A search among crystals of two elements for a crystal with a given density

Aim of this experiment: find, among 10 crystals of two elements, one with a density of 4.149 g/cm³ (tolerance 0.100 g/cm³). Method: PBEsol in SIESTA 5.4.2, one candidate after the other.

The following table gives the known mean atomic mass of the candidates.

| candidate | mean atomic mass (u) |
|---|---|
| Fe2Ni (antifluorite) | 57 |
| ScN (rock salt) | 29 |
| SiSn3 (P-4m2) | 96 |
| Al3Ni (Cu3Au type) | 35 |
| In3Cu2 (C2/m) | 94 |
| InP (P4_2/mnm) | 73 |
| Ag2Cl3 (R-3c) | 64 |
| ZrS2 (Pa-3) | 52 |
| GaSb (wurtzite) | 96 |
| Al5In2 (C2/m) | 52 |

For crystals of two elements, earlier results indicate that the density is mostly higher when the mean atomic mass is higher. The next candidate is chosen with this in mind. We begin with Ag2Cl3. Result: 4.761 g/cm³. Too high. The next candidate should have a lower mean atomic mass, so we take Al5In2, whose mean atomic mass is 52 u. Result: 4.455 g/cm³. A straight line through the two latest points gives a mean atomic mass of about 40 u. The nearest candidate left is Al3Ni (35 u), which gives 4.227 g/cm³. That meets the target of 4.149 g/cm³, so the search stops with this crystal.